Among 15 crystals that contain magnesium, one with a band gap of 1.1 eV, within 0.1 eV, is wanted. Calculations with PBE in the unnamed code treat one candidate at a time. Earlier calculations give the mean nearest-neighbour distance of every candidate. These values are collected in the following table.

```json
[
  {"candidate": "Mg2Zn3CdSe5S (P3m1)", "mean nearest-neighbour distance (Å)": 2.516},
  {"candidate": "Sr2MgReS6 (I4/m)", "mean nearest-neighbour distance (Å)": 2.516},
  {"candidate": "Mg3ZnHg2Se6 (P3m1)", "mean nearest-neighbour distance (Å)": 2.593},
  {"candidate": "Mg6Zn2PN (P4/mmm)", "mean nearest-neighbour distance (Å)": 2.414},
  {"candidate": "Li2MgAg (P4/mmm)", "mean nearest-neighbour distance (Å)": 2.900},
  {"candidate": "YMgScO4 (Aem2)", "mean nearest-neighbour distance (Å)": 2.018},
  {"candidate": "MgZnCd2S4 (Amm2)", "mean nearest-neighbour distance (Å)": 2.436},
  {"candidate": "MgCdSe2 (R3m)", "mean nearest-neighbour distance (Å)": 2.619},
  {"candidate": "Mg2Al3InO8 (Cm)", "mean nearest-neighbour distance (Å)": 1.925},
  {"candidate": "SrMgH4 (Cmc2_1)", "mean nearest-neighbour distance (Å)": 2.011},
  {"candidate": "MgPbSe2 (P3m1)", "mean nearest-neighbour distance (Å)": 2.695},
  {"candidate": "MgIn2As2 (R-3m)", "mean nearest-neighbour distance (Å)": 2.759},
  {"candidate": "Mg2Zn2Si4P3N5 (P1)", "mean nearest-neighbour distance (Å)": 1.945},
  {"candidate": "MgZnTe2 (P-4m2)", "mean nearest-neighbour distance (Å)": 2.723},
  {"candidate": "MgCd2SnO4 (P4mm)", "mean nearest-neighbour distance (Å)": 2.157}
]
```

Among crystals that contain magnesium, a larger mean nearest-neighbour distance has in earlier results mostly gone together with a smaller band gap. The search draws on this tendency. A first calculation for MgCdSe2 gives a band gap of 1.3 eV. The next candidate, MgPbSe2, has a larger mean nearest-neighbour distance of 2.695 Å, since the last result was too high. It gives 1.1 eV. This lies within the tolerance. This crystal is the one that was sought.